### Picking one of the crystals of space group P3m1 by its mean nearest-neighbour distance

Take 8 crystals of space group P3m1. We look for a mean nearest-neighbour distance of 2.497 Å, with a tolerance of 0.006 Å. We calculate one crystal after another with MACE-MPA-0 in MACE.

Before any run, we have the mean atomic mass of each candidate. It is listed below.

```
candidate     mean atomic mass (u)
Co3Ir                         92.3
Si3GeO8                       23.7
In2CuAu6Pd                   158.1
Al7Co2Ni2Cu4                  45.2
Zn3Hg3SeS5                    86.4
Al2Ga6SbAs7                   69.9
Ge11C                         67.6
BeHg2SeS2                     92.2
```

Among crystals of space group P3m1, earlier results link the two properties. A higher mean atomic mass mostly comes with a larger mean nearest-neighbour distance. That guides the next choice.

The search begins with Si3GeO8. Its mean nearest-neighbour distance is 1.624 Å.

Below target. We go to In2CuAu6Pd, with its higher mean atomic mass of 158.1 u, and get 2.707 Å.

Too high. We move to Co3Ir, whose mean atomic mass is lower at 92.3 u. That gives 2.501 Å.

This is close enough to 2.497 Å. So this crystal is the one we wanted.